The task is to find the pressure at which the density of LaCu2 (P6/mmm) reaches 7.984 g/cm³, to within 0.030 g/cm³. Calculations with PBEsol in SIESTA 5.4.2 are used to answer it. Calculations can only be run at the following settings: 0, 1.5, 3, 4.5 and 6 GPa.

At 3 GPa the result is 7.746 g/cm³.

Because pressure raises the density, a value that is too low points towards 6 GPa. That setting is run next and yields 7.978 g/cm³.

The search is complete after two runs: 6 GPa, with a value of 7.978 g/cm³.